### Matching a desired ionisation energy within a set of sheets that contain selenium

The task is to find, among 8 sheets that contain selenium, a crystal whose ionisation energy is 5.60 eV, allowing a deviation of 0.03 eV. We calculate the candidates one after another with revTPSS in VASP. The geometry of each crystal was fixed in advance by a relaxation with PBE+D3(BJ).

We start from earlier calculations, which provide the band gap of each candidate. The following table summarizes them.

| candidate | form | band gap (eV) |
|---|---|---|
| WMoSe4 | 2 layers | 1.136 |
| HfSe2 | parallel, Se over Se | 0.443 |
| GeSn2Se6 | single layer | 0.430 |
| WSe2 | 4 layers | 1.006 |
| Zr2Se3S | single layer | 0.475 |
| InSe | 3 layers | 0.974 |
| Ga3In3Te2Se4 | single layer | 1.601 |
| MoSe2 | 2 layers | 1.104 |

It helps to know a trend seen in earlier results for sheets that contain selenium: a larger band gap usually comes with a lower ionisation energy. We rely on this trend when picking candidates.

For the first run we choose WMoSe4, and obtain 5.08 eV.

This is too low, so we next choose a crystal with a smaller band gap: Zr2Se3S, whose band gap is 0.475 eV. It gives 5.76 eV.

Because this is too high, the next run is for InSe, a crystal with a larger band gap (0.974 eV). It yields 5.60 eV.

This is the crystal we were looking for, and the search ends here after three runs.